We want the lattice parameter c of AlAg (WC type) to come to 4.4100 Å, give or take 0.0100 Å, by changing the share of Al replaced by In. Each run is a calculation with PBE in VASP. Only the following settings are available for runs: 0, 25, 50, 75 and 100 %.

Starting at 75 %, we find 4.5376 Å. The value is above the target. With only one run we do not yet know the direction, so we try 25 % and obtain 4.4589 Å.

We moved in the right direction, but not far enough. The next run, at 0 %, gives 4.4084 Å. Since this is within the tolerance, the search is finished after three runs.

The following table gathers each run mentioned above, arranged in the order in which it was made.

```
share replaced (%)   c (Å)
75                  4.5376
25                  4.4589
0                   4.4084
```